The task: find which of 11 crystals that contain yttrium reaches a Debye temperature of 120 K, within 20 K, calculating one candidate at a time with PET-OMat-S in UPET. The table lists the mean nearest-neighbour distance of each candidate from earlier calculations.

| candidate | structure | mean nearest-neighbour distance (Å) |
|---|---|---|
| Y2PN | P4/mmm | 2.6688 |
| YPt3B | R-3m | 2.3300 |
| LiYTe2 | R3m | 2.8688 |
| YSc2AlN4 | Cmmm | 2.2153 |
| YAu3 | Cu3Au type | 3.0826 |
| Y4Se3 | R-3m | 2.8718 |
| YGa5N6 | Cm | 1.9842 |
| LaY | R-3m | 3.6238 |
| YSc2N3 | Immm | 2.2796 |
| YSc2InN4 | Cmmm | 2.3252 |
| YGaSb2 | C222_1 | 2.8994 |

For crystals that contain yttrium, earlier results link a larger mean nearest-neighbour distance to lower values of Debye temperature in most cases, which guides the choice of candidate.

Calculated first, YGaSb2 gives 245 K. This is above the target. A candidate with a larger mean nearest-neighbour distance should help, and YAu3 has one, at 3.0826 Å. Its result is 111 K. Being close enough to 120 K, this crystal ends the search.